### What biaxial strain in the (0001) plane brings TaFeP2I2 (P-6m2) to the wanted volume per atom

The task is to find the biaxial strain in the (0001) plane at which TaFeP2I2 (P-6m2) has a volume per atom of 21.00 Å³, to within 0.06 Å³. The volume per atom is calculated with PBE+D3(BJ) in VASP. Runs are possible at -1.6, -0.8, 0, +0.8 and +1.6 % and at no other setting.

Starting at 0 %, we obtain 20.38 Å³. It is known that stretching a crystal usually gives it more volume. Since the value so far is too low, this points the search toward +0.8 %, and that setting gives 20.69 Å³. A straight line through the last two runs reaches the target at about +1.60 %. The nearest available setting is +1.6 %, which gives 21.00 Å³. Since this value lies within the tolerance, no further run is needed.

The table below lists every run described above, in the order in which it was made.

```
strain (%)  volume per atom (Å³)
0                          20.38
0.8                        20.69
1.6                        21.00
```